# Adjusting the biaxial strain in the (110) plane to obtain a chosen mean nearest-neighbour distance for CuRh2Se4 (spinel)

In this section I look for the biaxial strain in the (110) plane that brings the mean nearest-neighbour distance of CuRh2Se4 (spinel) to 2.4422 Å, within 0.0005 Å, with calculations done in the chgnet package at the CHGNet 0.3.0 level. Only the settings -1, -0.5, 0, +0.5 and +1 % were available for the runs.

At 0 %, the first calculation gives 2.4493 Å. Physics gives a clear hint here: stretching a crystal usually moves its atoms apart. With the value too high, the next setting to try was −1 %, and it produced 2.4420 Å. With 2.4420 Å at −1 %, the target of 2.4422 Å is met, and the search was completed in two runs.